The question here is at which strain along [001] under uniaxial stress the density of InTlBrCl (P4mm) reaches 5.697 g/cm³, within 0.007 g/cm³. I answered it with PET-OMat-S calculations in UPET 0.3.1. Results can be computed for -1, 0, +1 and +2 %, but not for any other setting.

At -1 %, the first run gives 5.749 g/cm³. So far the result is too high. Since stretching a crystal usually lowers its density, the next setting should be 0 %. The run with 0 % gives 5.701 g/cm³. This result is within the tolerance of the target. The search ends here.